The goal is a lattice parameter a of 7.7101 Å for Si3N4 (P31c), with a tolerance of 0.0030 Å, and the setting we vary is the pressure. Each run is a PET-MAD-S 1.6 calculation in UPET 0.3.1. The set of possible runs is limited to 0, 1.5, 3 and 6 GPa.

Starting at 0 GPa, the result is 7.7447 Å. The current value is too high. It is known that pressure usually shortens the lattice parameters. Following that, the next setting is 1.5 GPa, with a result of 7.7272 Å. Using a straight line through the two latest runs, we'd expect the target at about 3.0 GPa. We run the nearest setting, 3 GPa, and get 7.7100 Å. That is within the tolerance, so the search ends here, after three runs.